The question is at which biaxial strain in the (001) plane the mean nearest-neighbour distance of Mg2Cd2Te3Se (Fmm2) reaches 2.682 Å, within 0.001 Å. We answer it with PBEsol calculations in Quantum ESPRESSO. Only 0, +0.8, +1.6 and +2.4 % are possible settings for a run here.

Starting from 0 %, we obtain 2.678 Å.

The value so far is too low. Since stretching a crystal usually moves its atoms apart, the next setting to try is +0.8 %, and it gives 2.682 Å. The result matches 2.682 Å within the tolerance, which ends the search after two runs.